The target was a density of 16.8 g/cm³, with a tolerance of 0.6 g/cm³, and the candidates were 13 crystals that contain rhodium. Each run used PBE in VASP and covered a single candidate. The mean atomic mass of each candidate was already known and was listed in the table below.

| candidate | structure | mean atomic mass (u) |
|---|---|---|
| Al6CoRh | P-6m2 | 40 |
| RhIr | P4/mmm | 148 |
| Al8Co4Ni2PtRh | I4/mmm | 54 |
| PtRhIr2 | P4mm | 171 |
| LiRhF6 | R-3 | 28 |
| Al3Ni2Rh | P-3m1 | 50 |
| LuMnRh2 | Heusler | 109 |
| RhIr5 | Pmm2 | 177 |
| Ti2AlRh | P4/mmm | 56 |
| RhRu2 | Immm | 102 |
| Al5Co2Rh3 | C2/m | 56 |
| Ta3Co5Rh2Ru2 | Pmm2 | 104 |
| Pt2Rh | Immm | 164 |

Earlier data on crystals that contain rhodium showed a higher mean atomic mass mostly paired with a higher density. The next candidate was chosen with this in mind.

1. We began with Al6CoRh and obtained 4.5 g/cm³.
2. The last value fell short of the target, so RhIr, with its higher mean atomic mass of 148 u, was calculated next, giving 17.2 g/cm³.

With the value inside the tolerance around the target of 16.8 g/cm³, this crystal was the answer, found after two runs.